The task is to find the pressure at which TaS2 (P6_3/mmc) has a density of 7.3 g/cm³, to within 0.1 g/cm³. The calculations use optB88-vdW in CP2K 2026.2. We can only run the calculation at the following settings: 0, 1.5, 3 and 6 GPa.

The starting run at 0 GPa comes out at 6.9 g/cm³.

At this point the value is too low. Recall that pressure raises the density. Following this, we move to 1.5 GPa, which gives 7.1 g/cm³.

A linear estimate from the last two runs puts the target near 3.0 GPa. We run at 3 GPa, the closest available setting, and get 7.3 g/cm³.

That is within the tolerance, and the search ends here.

For reference, all of these runs are collected here in the order they were carried out.

```
pressure (GPa)  density (g/cm³)
0                           6.9
1.5                         7.1
3                           7.3
```